## Finding the right biaxial strain in the (001) plane for a target volume per atom in MnFeCo3Ni3 (P-4m2)

For MnFeCo3Ni3 (P-4m2), I searched for the biaxial strain in the (001) plane that sets its volume per atom to 10.434 Å³, within 0.010 Å³, using PBEsol in VASP 6.6.1. The settings available to me were limited to -3, -2, -1 and 0 %.

I began with 0 %, which gives 10.600 Å³.
So far the value was too high. It is well established that stretching a crystal usually gives it more volume, so the next setting to try was -2 %, and it gave 10.437 Å³.
That result lies within the tolerance, so two runs were all it took.